What we want is the biaxial strain in its plane at which ZrHf4Se10 (single layer) has a film height of 3.038 Å, give or take 0.020 Å. To find it, we run PET-OMAD-S calculations in UPET. Before guessing, remember that the setting can only be 0, +1.2, +2.4 and +4.8 %, because those are the runs we are able to do.

Our first run is at 0 %, and it returns 3.181 Å.

Look at where we started: an end of the range, and the value was already too high. Only one direction is left, so we go to +1.2 %, which gives 3.138 Å.

A straight line through the last two runs hits the target at about +4.0 %. The nearest available setting is +4.8 %, and there we get 3.004 Å.

Since +1.2 % and +4.8 % fall on opposite sides of the target, +2.4 %, which sits between them, is next. It gives 3.093 Å.

Between +2.4 % and +4.8 % the result crosses 3.038 Å, but those are neighbouring settings and neither lands within the tolerance. We stop here. The best we have is +4.8 %, giving 3.004 Å, and a linear estimate puts the crossing at about +3.9 %.